### On the strain along [010] under uniaxial stress required for a given Fermi velocity of MnFeNiPd (Pmmm)

At which strain along [010] under uniaxial stress does the Fermi velocity of MnFeNiPd (Pmmm) come to 3.14 ×10⁵ m/s, within 0.01 ×10⁵ m/s? Calculations with PBE, carried out in VASP 6.6.1, are used to answer this. Runs are possible at -2, -1, 0, +1 and +2 %, and at no intermediate or other setting.

A first run is made at -1 %. It gives 3.11 ×10⁵ m/s.

This is below the target. To learn which way to go, a second run is made at -2 %, which gives 3.14 ×10⁵ m/s.

This result is acceptable within the tolerance, which ends the search.